For BaSn3Pb2O9 (P4/mmm), the minimum direct gap is to reach 0.77 eV, within 0.03 eV. The biaxial strain in the (001) plane needed for this is found with PBE calculations in GPAW. Values can be obtained at 0, +1, +2 and +3 %, but not in between.

At +1 %, the first run gives 1.10 eV. This is above the target. A second run, at 0 %, is needed to find the direction. It gives 1.29 eV. By a linear estimate from the last two runs, the target lies at about +2.7 %. The next run is at +3 %, the closest setting. It gives 0.76 eV. This meets the target of 0.77 eV within the tolerance. The search is complete.